The question is at which pressure the lattice parameter c of La2CoNi (R3m) reaches 20.4523 Å, within 0.1000 Å. We answer it with PBE calculations in Quantum ESPRESSO. The available runs are at 0, 2, 4 and 6 GPa only.

We start at 0 GPa and get 22.1377 Å.

The current value is too high, and pressure usually shortens the lattice parameters. So the next run uses 4 GPa. The result is 20.4771 Å.

That is inside the tolerance. No further runs are needed.